The question is at which biaxial strain in the (0001) plane the mean nearest-neighbour distance of Co2Ni2RuSi10 (R3m) reaches 2.2913 Å, within 0.0020 Å. Calculations with r2SCAN in the unnamed code are used to answer it. It should be recorded that runs were possible at -3.6, -2.4, -1.2 and 0 % and at no other settings.

At 0 %, the result was 2.2965 Å. Since the value so far is too high and stretching a crystal usually moves its atoms apart, the search continued with −1.2 %. This run gave 2.2860 Å. No available setting gives a result within the tolerance. The two settings on either side of the target of 2.2913 Å are −1.2 % and 0 %, and the closer of them is 0 %, which gave 2.2965 Å. Linear interpolation between their results indicates a setting of about −0.6 %.